Which of these 10 crystals that contain silver has a formation energy of -0.332 eV/atom, within 0.030 eV/atom? To find out, I calculate the formation energy for one candidate at a time with PBEsol in GPAW 26.7.0. For reference, these are the volumes per atom of the candidates, known from earlier calculations:

| candidate | structure | volume per atom (Å³) |
|---|---|---|
| Ga2CuAgTe2Se2 | C2 | 25.59 |
| Ag2HgGe | F-43m | 18.52 |
| AgAu4Sn | P-6m2 | 18.22 |
| CsAgO | I4/mmm | 26.33 |
| Ag3SbTe4 | Pm-3m | 25.17 |
| CsKInAgCl6 | F-43m | 27.45 |
| In2Ag9Sn | P-3m1 | 17.85 |
| BaAgAs | P6_3/mmc | 26.90 |
| Ga2Ag2Te2SeS | P3m1 | 21.26 |
| RbAg3IBrCl2 | P4/mmm | 26.95 |

Among crystals that contain silver, a larger volume per atom has mostly gone with a lower formation energy in earlier results. That helped decide which candidate to try. Starting with Ag2HgGe, the result was 0.173 eV/atom. Since the result is above the target, I moved to a larger volume per atom and took Ga2Ag2Te2SeS (21.26 Å³), which gave -0.162 eV/atom. That is too high, so the next candidate has a larger volume per atom: Ag3SbTe4, with 25.17 Å³. It gave 0.076 eV/atom. Here the rule of thumb failed: Ag3SbTe4 moved the result away from the target. Other things besides the volume per atom play a part, and the search went on. Since the result is above the target, I moved to a larger volume per atom and took CsKInAgCl6 (27.45 Å³), which gave -1.415 eV/atom. Drawing a straight line through the last two results, the target should lie near a volume per atom of 25.79 Å³. The closest remaining candidate is Ga2CuAgTe2Se2 (25.59 Å³), which gave -0.318 eV/atom. That matches the target of -0.332 eV/atom within the tolerance, so this is the crystal I was looking for. It took five runs to find it.